This section describes a search over 11 crystals of two elements. The target is a mean nearest-neighbour distance of 2.3976 Å, with a tolerance of 0.0400 Å, and each mean nearest-neighbour distance is computed with PBE in the unnamed plane-wave code, one candidate at a time. We start from the known mean atomic mass of each candidate, listed here.

```
candidate  structure  mean atomic mass (u)
Ta2N           P-31m                 125.3
Si3Ge2          Imm2                  45.9
Cr2Br5          C2/c                  71.9
SiO2          P3_221                  20.0
MgS             P3m1                  28.2
CrH2        fluorite                  18.0
TiAl          P4/nmm                  37.4
Ge5Sn3         P-43m                  89.9
VO2         I4_1/amd                  27.6
YSb        rock salt                 105.3
Fe3Si          Fm-3m                  48.9
```

Earlier results for crystals of two elements show that those with a higher mean atomic mass mostly also have a larger mean nearest-neighbour distance. We used this to guide the choice of candidates. For Cr2Br5, the first candidate, the calculated mean nearest-neighbour distance is 2.5261 Å. Since the value is too high, the next choice is Fe3Si, with a lower mean atomic mass of 48.9 u. Its result is 2.4256 Å. This crystal therefore meets the requirement, which completes the search after two runs.